The question here is at which strain along [001] under uniaxial stress the transverse strain of Ti5C2N3 (I4/mmm) reaches -0.30 %, within 0.06 %, and calculations with PET-OMat-S in UPET 0.3.1 are used to answer it. The calculations, however, can be carried out only at the settings -3, -1.5, +1.5 and +3 %, and the answer must therefore be sought among these values.

The first run, at +3 %, gives -0.54 %. It is known that a crystal that is stretched in one direction usually shrinks across it. With the current value too low, this fixes the side on which the search must continue, and the run with -1.5 % returned 0.28 %.

A straight line through the last two runs reaches the target at about +1.7 %. The nearest available setting is +1.5 %, which gives -0.27 %. This meets the target -0.30 % within the tolerance, which concludes the search after three runs.

The runs described above are collected in the following table in the order in which they were carried out.

\begin{tabular}{lr}
\hline
strain (\%) & transverse strain (\%) \\
\hline
3 & -0.54 \\
-1.5 & 0.28 \\
1.5 & -0.27 \\
\hline
\end{tabular}